### Finding the pressure that sets the band gap of Au2S (Pn-3m)

Which pressure brings the band gap of Au2S (Pn-3m) to 1.731 eV within 0.020 eV? Runs with AM05 in VASP answer this. We can only run the calculations at 0, 1.5, 3 and 6 GPa.

We start at 0 GPa. The result is 2.061 eV. The first run used an end setting and gave a value that was too high. Only settings on one side remain. The next is 3 GPa, which gives 1.893 eV. A linear estimate from the last two runs points to about 5.9 GPa. We run the nearest setting, 6 GPa, and get 1.745 eV. This lies within the tolerance of the target. The search took three runs.